## Worked example: choosing from crystals that contain beryllium by mean nearest-neighbour distance

The task is to find, among 8 crystals that contain beryllium, a crystal whose mean nearest-neighbour distance is 2.32 Å within 0.04 Å. Each candidate is calculated in turn with r2SCAN, using the unnamed code.

The known mean atomic masses of the candidates are these.

| candidate | structure | mean atomic mass (u) |
|---|---|---|
| SrBe3O4 | P-62c | 22.3 |
| BeAl2O4 | P2_1/m | 18.1 |
| BeCdTeSe | Pmm2 | 82.0 |
| La2BeSb2Se | P-6m2 | 101.6 |
| BeSnPb2Te4 | P2/m | 131.6 |
| BeAg2SnSe4 | I-4 | 82.4 |
| BeCuS2 | P-4m2 | 34.2 |
| MgBe7C4 | P-43m | 11.3 |

In earlier results for crystals that contain beryllium, those with a higher mean atomic mass have mostly had a larger mean nearest-neighbour distance, so we choose candidates with this in mind.

Take La2BeSb2Se first. Its calculated mean nearest-neighbour distance is 2.73 Å. That is too high, so we turn to a crystal with a lower mean atomic mass: BeCdTeSe, whose mean atomic mass is 82.0 u. It gives 2.45 Å. Since the value is too high, we choose BeCuS2, with a lower mean atomic mass of 34.2 u, and obtain 2.14 Å. The search closes without a result. Both the rule used to choose candidates and the values computed so far point to a mean atomic mass in the interval from 34.2 u to 82.0 u, and no candidate left untested lies in it. Of the crystals examined, BeCdTeSe came closest, at 2.45 Å.